Screening crystals of space group P6_3/mmc by maximum zone-centre phonon frequency without LO shift

We search 11 crystals of space group P6_3/mmc for a maximum zone-centre phonon frequency without LO shift of 165.50 cm⁻¹, allowing 40.00 cm⁻¹. One candidate at a time is calculated with PBE in VASP 6.6.1.

From earlier calculations, the candidates have the following volumes per atom:

\begin{tabular}{lr}
\hline
candidate & volume per atom (Å³) \\
\hline
ScInO3 & 13.234 \\
LiAlC & 12.087 \\
Co & 10.832 \\
GaAgO2 & 12.517 \\
SrReH9 & 9.260 \\
LiGaC & 12.587 \\
ScN & 13.584 \\
InAu2 & 19.708 \\
LiBC & 7.658 \\
NaNbS2 & 18.073 \\
Na2LiSn & 27.526 \\
\hline
\end{tabular}

The choice of candidate rests on a trend from earlier results for crystals of space group P6_3/mmc. Those with a larger volume per atom mostly show a lower maximum zone-centre phonon frequency without LO shift.

The first candidate is Co, with a maximum zone-centre phonon frequency without LO shift of 234.84 cm⁻¹.

Too high, so we move to a larger volume per atom. For GaAgO2, with 12.517 Å³, the result is 651.54 cm⁻¹.

The rule of thumb fails for GaAgO2, whose result moved away from the target. The volume per atom is therefore not the only thing that counts. As the value is too high, NaNbS2 is calculated next, its volume per atom being larger at 18.073 Å³. The result is 405.14 cm⁻¹.

Above the target: the next choice is InAu2, with a larger volume per atom of 19.708 Å³, giving 139.44 cm⁻¹.

Its value matches the target of 165.50 cm⁻¹ within the tolerance, so this is the crystal we were looking for.